Calculations with PBE in Quantum ESPRESSO are performed on one candidate at a time to find which of 13 films that contain iron has a net spin moment per atom of 0.59 μB, within 0.06 μB. For each candidate, the density of states near the Fermi level obtained in earlier calculations is given in the table below.

```
candidate,crystal structure,film,DOS within 0.2 eV of the Fermi level (states/eV per atom)
FeNiPt(11-20),P3m1,6.7 Å,0.97
FeNiPt2(110),P4/mmm,3.8 Å,1.31
FeCo4(110),I4/mmm,7.1 Å,1.17
Fe2RhRu(110),–,"8 Å, Rh at the surface",1.43
FeCoPd(100),I4mm,5.8 Å,0.84
FePd(11-20),WC type,6.8 Å,0.92
Fe3Si(110),Fm-3m,4.0 Å,1.07
CrFeBP(100),Pmn2_1,5.1 Å,0.58
FeCoB2(100),Pmn2_1,4.5 Å,0.63
MgFeB4(11-20),P6/mmm,6.0 Å,0.34
MnFeTe2(11-20),P-3m1,8.3 Å,1.05
Fe4Ni(001),I4/mmm,21.3 Å,0.99
FeNi3(100),I4/mmm,7.1 Å,1.15
```

The choice of candidates was guided by earlier results for films that contain iron, according to which those with a higher density of states near the Fermi level mostly show a larger net spin moment per atom.

For FeNiPt(11-20), the first crystal calculated, the net spin moment per atom comes out as 1.36 μB.

This result is too high, so a crystal with a lower density of states near the Fermi level is taken next: CrFeBP(100), with a density of states near the Fermi level of 0.58 states/eV per atom. It gives 0.61 μB.

This crystal is therefore the one that was sought, and the search was concluded after two runs.